### The strain along [110] under uniaxial stress needed for a given uniaxial stress of BeSe (zinc blende)

The question here is at which strain along [110] under uniaxial stress the uniaxial stress of BeSe (zinc blende) reaches 3.127 GPa, within 0.300 GPa. Calculations with PBEsol in Quantum ESPRESSO 7.5 answer it. Keep in mind that we can only run the calculations at -2.4, -1.2, +1.2 and +2.4 %, so the answer has to be one of those settings.

Starting at −1.2 %, the value is −1.709 GPa. The current result is too low, and more stretching needs more tensile stress. Putting those two together, the next setting to try was +1.2 %. It gave 1.595 GPa. The last two points, joined by a straight line, hit the target at about +2.3 %. The nearest setting to that is +2.4 %, which comes out at 3.080 GPa. That is within the tolerance, so the search stops here.